Calculations with PBEsol, run in VASP, are used to find the strain along [100] under uniaxial stress that brings the volume per atom of Sc2AlGaO6 (Cm) to 10.87 Å³, allowing 0.01 Å³ either way. The choice is limited, as the calculations can be carried out only at -1.5, -0.75, 0, +0.75 and +1.5 %.

We begin at 0 %, which yields 10.94 Å³. Because stretching a crystal usually gives it more volume, a value that is too high points towards -0.75 %. Running that setting yields 10.90 Å³. If the last two results are joined by a straight line, the target lies at about -1.31 %. The nearest setting available, -1.5 %, gives 10.87 Å³. This falls within the tolerance of the target, and the search ends after three runs.